For TaVNi6 (Pmm2), the biaxial strain in the (010) plane is sought that yields a density of 10.528 g/cm³, with a tolerance of 0.020 g/cm³. Answers are obtained from PBEsol calculations carried out with VASP. Runs could be performed exclusively at 0, +1.2, +2.4 and +3.6 %, and no intermediate settings were considered.

The first run, at 0 %, gives 10.676 g/cm³.

The current value is too high. As stretching a crystal usually lowers its density, the appropriate next setting is +1.2 %, for which the calculation returned 10.515 g/cm³. The value thus meets the target of 10.528 g/cm³ within the stated tolerance, and the search ends here after two runs.